## GaInSb2 (P-4m2): finding the biaxial strain in the (001) plane that gives the wanted strain normal to the plane

At what biaxial strain in the (001) plane does the strain normal to the plane of GaInSb2 (P-4m2) reach 0.928 %, within 0.200 %? We answer this with PBEsol calculations in VASP. The calculations can be done at -2, -1, +1 and +2 %. No other settings are available.

First run: at +2 %, we get -2.096 %. The last value was too low. Since a crystal that is stretched in a plane usually gets thinner across it, the right move is toward +1 %. The result there is -1.015 %. The linear estimate from the last two runs is about -0.8 %. The nearest setting is -1 %. There we get 1.007 %. Good, that is within the tolerance. No more runs are needed.